## Screening crystals that contain iridium for a given mean nearest-neighbour distance

Which of these 14 crystals that contain iridium has a mean nearest-neighbour distance of 2.5666 Å, within 0.0100 Å? We calculate the mean nearest-neighbour distance with PET-OMAD-S in UPET 0.3.1, one candidate at a time. We do know one thing in advance: the mean atomic mass of each candidate, listed below.

```json
[
  {"candidate": "Ni2Ir2SiGe3", "structure": "Pm", "mean atomic mass (u)": 93.5},
  {"candidate": "IrSi", "structure": "Pnma", "mean atomic mass (u)": 110.2},
  {"candidate": "AlCuIr2", "structure": "P4/mmm", "mean atomic mass (u)": 118.7},
  {"candidate": "CuIr", "structure": "P4/mmm", "mean atomic mass (u)": 127.9},
  {"candidate": "Ir5B4", "structure": "P6_3/mmc", "mean atomic mass (u)": 111.6},
  {"candidate": "AlGaIr2", "structure": "P4/mmm", "mean atomic mass (u)": 120.3},
  {"candidate": "IrRuGe2", "structure": "Pmc2_1", "mean atomic mass (u)": 109.6},
  {"candidate": "Ga2CuIr", "structure": "P4/mmm", "mean atomic mass (u)": 98.8},
  {"candidate": "AlIr", "structure": "Pnma", "mean atomic mass (u)": 109.6},
  {"candidate": "Lu4Ag2AuIr", "structure": "R-3m", "mean atomic mass (u)": 163.1},
  {"candidate": "NbIr", "structure": "Pmma", "mean atomic mass (u)": 142.6},
  {"candidate": "Ti4IrW3Si8", "structure": "Pm", "mean atomic mass (u)": 72.5},
  {"candidate": "AlIr", "structure": "CsCl type", "mean atomic mass (u)": 109.6},
  {"candidate": "IrMo", "structure": "R-3m", "mean atomic mass (u)": 144.1}
]
```

Earlier results for crystals that contain iridium suggest a trend: a higher mean atomic mass usually comes with a larger mean nearest-neighbour distance. The choice of candidates follows this trend. The first candidate is IrMo, and its mean nearest-neighbour distance comes out as 2.7367 Å. That is too high, so we turn to a crystal with a lower mean atomic mass: AlGaIr2, with 120.3 u. It gives 2.6010 Å. Drawing a straight line through the two latest results, we expect the target at a mean atomic mass of about 114.3 u. We take Ir5B4, at 111.6 u, and obtain 2.1317 Å. From the last two results, a straight line suggests a mean atomic mass of roughly 119.7 u. Among the candidates still open, AlCuIr2 is closest with 118.7 u. It gives 2.5637 Å. This crystal is the one we were looking for, since its result lies within the tolerance of the target.